### A search of crystals of space group Cm for a prescribed volume per atom

This section searches 10 crystals of space group Cm for a volume per atom of 23.78 Å³ within 0.40 Å³, calculating one candidate at a time with rev-vdW-DF2 in VASP.

The following table lists the candidates together with the mean atomic mass of each, already known.

```
candidate   mean atomic mass (u)
Mo4Se5S3                   72.90
TiMoSnTe6                 114.24
CuSn7O8                    63.91
Hf2MoTe3S3                103.55
B3PN2                      15.24
Sn2SeS3                    68.76
BiSb3S6                    76.66
BiSbSe2S                  104.15
Al3PSeS2                   36.43
AlInSe2                    74.94
```

Among crystals of space group Cm, a higher mean atomic mass has mostly gone with a larger volume per atom in earlier results, and the choice is made accordingly.

1. BiSbSe2S is calculated first and gives 27.18 Å³.
2. Too high a result calls for a lower mean atomic mass. The candidate BiSb3S6, at 76.66 u, gives 24.91 Å³.
3. A linear estimate from the last two results puts the target near a mean atomic mass of 62.98 u. The closest remaining candidate is CuSn7O8, with 63.91 u, which yields 18.03 Å³.
4. A straight line through the two latest results reaches the target at a mean atomic mass near 74.57 u. With 74.94 u, AlInSe2 is the nearest remaining candidate and gives 27.28 Å³.
5. A straight line through the last two results places the target at a mean atomic mass of about 70.77 u. Of the remaining candidates, Sn2SeS3 comes nearest (68.76 u), and it gives 23.86 Å³.

The crystal sought has thereby been found, after five runs in total.